Finding the share of S replaced by Te that gives CaMg2S3 (P-3m1) a target band gap

Calculations with DSH in the unnamed code are used to find out at which share of S replaced by Te the band gap of CaMg2S3 (P-3m1) equals 2.035 eV, to within 0.010 eV. The calculations start from structures that were relaxed earlier with PBEsol. Only the settings 0, 16.7, 50, 83.3 and 100 % can be computed.

Starting at 50 %, the calculation returns 2.563 eV. That is higher than needed. To find out which way to go, a second run is made at 16.7 %, with the result 3.047 eV. A linear estimate from the last two results places the target near 86 %. The next run is therefore at 83.3 %, the closest setting available, and it gives 2.065 eV. The change was in the right direction but too small. Moving further, to 100 %, gives 2.029 eV. This value matches 2.035 eV within the tolerance, which ends the search. If the results are interpolated, the setting for exactly 2.035 eV comes out at about 97.2 %.